# Searching crystals that contain gallium for a wanted density

Among 12 crystals that contain gallium, we look for a density of 4.827 g/cm³. Anything within 0.070 g/cm³ will do. The density comes from PBE+D3 calculations in GPAW, done for one candidate after another.

The mean atomic mass needs no new calculation. Here are the known values for all candidates.

```
candidate     structure  mean atomic mass (u)
GaSe                R3m                    74
GaInAs2              Cm                    84
GaAs        zinc blende                    72
AlGaInP3           P3m1                    51
AlGaInAs3          P3m1                    73
Ga2AsN            P-4m2                    57
Al2GaAs3          I-4m2                    58
Ga6AsP5            P3m1                    54
SrAl3Ga            Cmme                    48
Ga4SbAs2P            Pm                    73
GaAlP2             P3m1                    40
Ga2In2SbP3         Cmm2                    73
```

Among crystals that contain gallium, a higher mean atomic mass mostly goes with a higher density. This guides our choice.

The first candidate is SrAl3Ga. Its density comes out at 3.601 g/cm³.

Since the value is too low, a crystal with a higher mean atomic mass is chosen next. This is AlGaInAs3, with 73 u, and it gives 4.815 g/cm³.

This crystal meets the target, 4.827 g/cm³, and we stop after two runs.